### The thickness of a film with (11-20) faces that gives Be2CdHgS4 (P3m1) a chosen ionisation energy

Task: find the thickness of a film with (11-20) faces at which the ionisation energy of Be2CdHgS4 (P3m1) reaches 5.970 eV, within 0.010 eV. Calculations with PBEsol in GPAW 26.7.0 answer this. At 3.7, 5.6, 7.5 and 9.3 Å a run is possible, and at no other setting.

The first run, at 7.5 Å, gives 5.842 eV. Too low so far. With a single point the direction is unknown, so 3.7 Å is tried next, giving 6.000 eV. Results at 3.7 Å and 7.5 Å bracket the target. The next run is at 5.6 Å, in between, giving 5.965 eV. Here the search ends, since the result is within the tolerance.

The table gives every run, in order of execution.

| thickness (Å) | ionisation energy (eV) |
|---|---|
| 7.5 | 5.842 |
| 3.7 | 6.000 |
| 5.6 | 5.965 |